For CdSe (zinc blende), the strain along [001] under uniaxial stress is varied until the uniaxial stress reaches 0.8 GPa within 0.1 GPa. All runs use PBE in GPAW. Calculations can be performed at -3, -1.5, +1.5 and +3 % only.

The first run, at −1.5 %, gives −0.4 GPa. It is known that more stretching needs more tensile stress. As the value so far is too low, +3 % is the appropriate next setting. It yields 0.8 GPa. This value is close enough to the target, and the search stops here.